**Locating a target lattice parameter a among crystals of space group Pm-3n**

Among 13 crystals of space group Pm-3n, one with a lattice parameter a of 4.942 Å, within 0.020 Å, is sought. The lattice parameter a is calculated for one candidate after another with r2SCAN+rVV10 in VASP.

Known values of the mean atomic mass are given for all candidates in the following table.

```
candidate,mean atomic mass (u)
VPb3,168
VGe3,67
NiMo3,87
Nb3Sn,99
Nb3Si,77
Mo3Sn,102
PtMo3,121
Nb3Pt,118
Ta3Pb,188
Nb3Au,119
VSi3,34
Nb3Al,76
Ta3Sn,165
```

Among crystals of space group Pm-3n, a larger lattice parameter a is mostly seen where the mean atomic mass is higher, according to earlier results. This guides the selection.

For Nb3Au, taken first, the lattice parameter a is found to be 5.228 Å.

This is too high, so a crystal with a lower mean atomic mass is taken next: Nb3Si, with 77 u. It gives 5.086 Å.

With a straight line through the last two results, the target is placed at a mean atomic mass of about 34 u. Of the candidates left, VSi3 is nearest, at 34 u, and the result is 4.720 Å.

The last two results, joined by a straight line, suggest a mean atomic mass of about 60 u. Among those left, VGe3 (67 u) is closest, and it gives 5.066 Å.

No crystal was found. To reach 4.942 Å, a mean atomic mass between 34 u and 67 u would be required according to the results and the search rule, and no untried candidate has one. The value for VGe3, 5.066 Å, came closest.